**SiGe (P-3m1): the electron affinity as a function of the thickness of a hydrogen-capped film with (11-20) faces**

The task is to determine the thickness of a hydrogen-capped film with (11-20) faces that brings the electron affinity of SiGe (P-3m1) to 2.87 eV ± 0.03 eV, by calculations with PBE in GPAW 26.7.0. Runs can be performed at 4, 5.9, 7.9 and 9.9 Å and at no other settings.

Run one is made at 7.9 Å and gives 3.34 eV.

The result lies above the target. To learn which way to move, a second run is made at 5.9 Å. It gives 3.15 eV.

The target has not yet been reached in this direction, so 4 Å, further along, is tried next and gives 2.85 eV.

With the target at 2.87 eV, the result falls within the tolerance. The search therefore stops.